**Dependence of the minimum direct gap of Ba4Zr3SnO12 (P4/mmm) on biaxial strain in the (001) plane**

The aim is to find the biaxial strain in the (001) plane at which the minimum direct gap of Ba4Zr3SnO12 (P4/mmm) reaches 2.89 eV, within 0.01 eV. This is determined with vdW-DF-cx calculations in SIESTA. Before the calculations, the structures were relaxed using PBEsol. Runs are available at -2, -1, 0, +1 and +2 % and at no intermediate or further settings.

The run at 0 % is the first and gives 2.93 eV.

The first value exceeds the target. To find which way to go, +1 % is tried next, which gives 2.87 eV. Neither 0 % nor +1 % gives a result within the tolerance, although 2.89 eV lies between the two, and no setting lies between them. Of the two, +1 % is closer, with 2.87 eV. A linear estimate puts the target at about +0.7 %.